Which of 11 crystals that contain sulfur has a minimum direct gap of 2.8 eV, within 0.1 eV? The minimum direct gap is calculated for one candidate at a time, with WC in FLEUR MaX-R8.1. All structures come from an earlier relaxation with LDA. For each candidate, the known mean atomic mass is shown in the table.

| candidate | structure | mean atomic mass (u) |
|---|---|---|
| Cs2ZnS2 | Ibam | 79 |
| K2S | antifluorite | 37 |
| Al2CS | R3m | 25 |
| Na2S | antifluorite | 26 |
| AgAuS | Cmcm | 112 |
| CdHgS2 | P-4m2 | 94 |
| Ga2CS | P3m1 | 46 |
| Li2S | antifluorite | 15 |
| Al2CS | P3m1 | 25 |
| InPS4 | I-4 | 46 |
| BiPS4 | I-4 | 61 |

Earlier results for crystals that contain sulfur show a trend. Those with a higher mean atomic mass mostly have a smaller minimum direct gap. We use this to guide the choice.

For InPS4, the first candidate, the calculated minimum direct gap is 2.4 eV.

The result is below the target. The next choice is K2S, with a lower mean atomic mass of 37 u. It gives 2.8 eV.

This crystal meets the target. The search took two runs.